### Finding a crystal with a target effective electron mass among crystals that contain aluminium

Which of the 9 crystals that contain aluminium has an effective electron mass within 0.01 mₑ of 0.36 mₑ? I calculated the candidates in turn with PBEsol, using VASP. From earlier calculations, the band gap is already available for all candidates:

```
candidate            band gap (eV)
SrAl2B2O7 (R32)                4.7
AlCuSe2 (I-42d)                0.9
AlInS2 (Pmn2_1)                1.7
Al7GaN8 (Cmmm)                 3.4
Y2Sc3Al3InN9 (P31m)            1.0
YAl2InN4 (P4/mmm)              0.9
AlIn2BN4 (Cm)                  0.7
AlGa3As3P (Amm2)               0.9
AlGaIn2S6 (P1)                 1.4
```

For crystals that contain aluminium, previous results indicate that the band gap and the effective electron mass tend to rise together: where the band gap is larger, the effective electron mass is mostly larger as well. This informs the order of candidates.

The first candidate is Al7GaN8, with a calculated effective electron mass of 0.38 mₑ. Since the result is above the target, I chose a crystal with a smaller band gap, namely AlGaIn2S6 (1.4 eV), which gave 0.24 mₑ. The value is too low. Moving to a larger band gap, the next candidate was AlInS2, with 1.7 eV, and it gave 0.36 mₑ. That matches the target of 0.36 mₑ, so this crystal is the one looked for.